At which biaxial strain in the (001) plane does KTaO3 (cubic perovskite) reach a density of 6.816 g/cm³, within 0.020 g/cm³? Runs with PBEsol in VASP answer this. Runs are possible only at -1.6, -0.8, 0, +0.8 and +1.6 %.

The first calculation, at 0 %, returns 7.006 g/cm³. As stretching a crystal usually lowers its density, a value that is too high calls for a step toward +1.6 %. That run gives 6.823 g/cm³. Close enough to the target of 6.816 g/cm³. Search finished.